## Matching a desired band gap within crystals of space group Pnma that contain oxygen

We search 11 crystals of space group Pnma that contain oxygen for a band gap of 3.277 eV within 0.090 eV. The band gap of each candidate is calculated separately with HSE06@PBE in GPAW 26.7.0. The geometries used here come from an earlier relaxation with PBEsol. The candidates and their known mean atomic masses are listed below.

```
candidate  mean atomic mass (u)
SnSO4                      35.8
AlGaO3                     28.9
HfSnO3                     69.0
Mg2SiO4                    20.1
CdCO3                      34.5
GaHO2                      25.7
La2S2O                     71.6
LiCdPO4                    30.6
SnPbO3                     74.8
PbZrO3                     69.3
K2SnO3                     40.8
```

For crystals of space group Pnma that contain oxygen, earlier results link the mean atomic mass to the band gap. Those with a higher mean atomic mass mostly have a smaller band gap. The search makes use of this trend.

Candidate 1 is CdCO3. Its band gap is 4.180 eV. This result is too high, so the next candidate should have a higher mean atomic mass. It is K2SnO3, with a mean atomic mass of 40.8 u, and gives 3.943 eV. Since the value is too high, HfSnO3 is taken next for its higher mean atomic mass of 69.0 u. The result is 3.298 eV. This crystal is the one that was sought. Its value matches the target of 3.277 eV within the tolerance.